### Finding the right biaxial strain in the (111) plane for a chosen density in ReTeS (F-43m)

For ReTeS (F-43m), the aim is a density of 8.765 g/cm³, within 0.020 g/cm³. The question is what biaxial strain in the (111) plane gets there, and PBEsol calculations in the unnamed plane-wave code answer it. Runs are possible at 0, +1, +2 and +3 %, and at no other settings.

Starting at 0 %, the calculation gives 9.117 g/cm³. The result so far is too high, and physics points the way: stretching a crystal usually lowers its density. Moving accordingly to +2 % gives 8.874 g/cm³.

A straight line through the last two runs reaches the target at about +2.9 %. The nearest available setting is +3 %, which gives 8.754 g/cm³. That is within the tolerance, so the search ends after three runs.

All the runs mentioned so far appear in the table below, listed in the order in which they were made.

```
strain (%)	density (g/cm³)
0	9.117
2	8.874
3	8.754
```